Finding a target Fermi velocity among crystals that contain silver

Calculations in SIESTA with optB88-vdW give the Fermi velocity of one candidate at a time. The search covers 13 crystals that contain silver. The target is 9.2 ×10⁵ m/s, within 0.3 ×10⁵ m/s. Structure relaxation was done separately, with PBEsol.

Known beforehand is the mean atomic mass of each candidate:

| candidate | mean atomic mass (u) |
|---|---|
| Co2AgIr (Pmm2) | 104 |
| GaCdAgPt (F-43m) | 121 |
| ScGaAgPt (F-43m) | 104 |
| CoAg2Sn (F-43m) | 98 |
| Ni2AgSn (Heusler) | 86 |
| NiAg2Sn (F-43m) | 98 |
| Co2NiAg (Pmm2) | 71 |
| TiCo2Ag (Pmm2) | 68 |
| Ag2PtSn (F-43m) | 132 |
| LiGaAgPt (F-43m) | 95 |
| CoAg2 (fluorite) | 92 |
| Ag2PdSn (F-43m) | 110 |
| Ag2AuSn (F-43m) | 133 |

A rule from earlier results applies to crystals that contain silver. Those with a higher mean atomic mass mostly have a higher Fermi velocity. So the mean atomic mass guides the choice.

1. For NiAg2Sn, the first candidate, the calculation gives 7.9 ×10⁵ m/s.
2. The value is below the target. Next is Co2AgIr, with a higher mean atomic mass of 104 u. It gives 2.4 ×10⁵ m/s.
3. This goes against the rule of thumb. Co2AgIr moved the result away from the target. Other factors matter besides mean atomic mass. The search continues. With the last result too low, Ag2AuSn follows (mean atomic mass 133 u, which is higher), and it gives 10.4 ×10⁵ m/s.
4. Next comes a linear estimate: a mean atomic mass of about 129 u. That points to Ag2PtSn, whose mean atomic mass is 132 u. It gives 9.3 ×10⁵ m/s.

That is close enough to 9.2 ×10⁵ m/s. The search ends after four runs.